## Adjusting the minimum direct gap of GaAl3As4 (P-43m) by varying the biaxial strain in the (111) plane

The question here is which biaxial strain in the (111) plane gives GaAl3As4 (P-43m) a minimum direct gap of 0.87 eV, to within 0.03 eV. Calculations with PBEsol, run in GPAW, are used to answer it. The structures used here had been relaxed beforehand with a different method, PBE. The possible settings for a run are limited to 0, +1.5, +3 and +4.5 %, so the answer has to be found among these values.

We begin at 0 %, which yields 1.09 eV. The value obtained at the extreme setting used first is too high. This leaves only the settings on one side to be examined, beginning with +3 %, for which the calculation gives 0.62 eV. From the last two results a linear estimate of +1.4 % follows. The nearest available setting to this is +1.5 %, which gives 0.85 eV. That is within the tolerance, and no further run is needed.

All runs of this procedure are summarised in the following table, in chronological order.

```
strain (%)  minimum direct gap (eV)
0                              1.09
3                              0.62
1.5                            0.85
```